# Which of the crystals of space group Cmmm has the wanted formation energy

Which of 10 crystals of space group Cmmm has a formation energy of -0.489 eV/atom, within 0.100 eV/atom? The formation energy is calculated with LDA in the unnamed plane-wave code, one candidate at a time. Earlier calculations give the volume per atom of each candidate, as listed in the table below.

```
candidate  volume per atom (Å³)
Al2NiCu                    13.8
NbVO4                      10.5
Co3MoSi8                   13.1
TaRe                       15.6
WSiGe                      13.9
Co3RuSi8                   12.8
Ta2O5                      13.5
Pb3TeS2                    27.7
GaAlN2                     11.1
Al2CuRu                    15.3
```

For crystals of space group Cmmm, earlier results show that volume per atom and formation energy mostly rise together: a larger volume per atom usually means a higher formation energy. The choice follows from this.

Our first choice is Ta2O5, and its formation energy is -3.139 eV/atom. The value falls short of the target, which points to a crystal with a larger volume per atom. Pb3TeS2 has 27.7 Å³, and its calculation gives -0.464 eV/atom. Since this result lies within the tolerance, this crystal is the one sought.